Question: what biaxial strain in the (001) plane gives CaPd2Ge2 (I4/mmm) a density of 7.11 g/cm³, within 0.01 g/cm³? The runs below use PET-OMAD-S as implemented in UPET 0.3.1. The settings I can compute are limited to -1.5, 0, +1.5 and +3 %.

My first run is at -1.5 %. It gives 7.31 g/cm³. Result so far: too high. It is known that stretching a crystal usually lowers its density, which points to +1.5 %. That run gives 7.10 g/cm³. The value is close enough to 7.11 g/cm³, so I end the search after two runs. An interpolation between the runs places exactly 7.11 g/cm³ near +1.36 %.